Target: a mean nearest-neighbour distance of 1.934 Å for W3MoO12 (Pmmm), within 0.001 Å. Variable: biaxial strain in the (010) plane. Method: vdW-DF in SIESTA 5.4.2. Runs are available only at -1.6, -0.8, 0, +0.8 and +1.6 %.

The first run, at -1.6 %, gives 1.907 Å. Current result: too low. Because stretching a crystal usually moves its atoms apart, the search moves to -0.8 %. Result: 1.915 Å.

The last two runs, joined by a straight line, put the target near +1.10 %. The run at +0.8 %, the closest setting available, gives 1.929 Å. A straight line through the last two runs reaches the target at about +1.37 %. The nearest available setting, +1.6 %, gives 1.934 Å. The target is 1.934 Å, and this result is within tolerance. The search ends after four runs.

The table gives every run in chronological order.

| strain (%) | mean nearest-neighbour distance (Å) |
|---|---|
| -1.6 | 1.907 |
| -0.8 | 1.915 |
| 0.8 | 1.929 |
| 1.6 | 1.934 |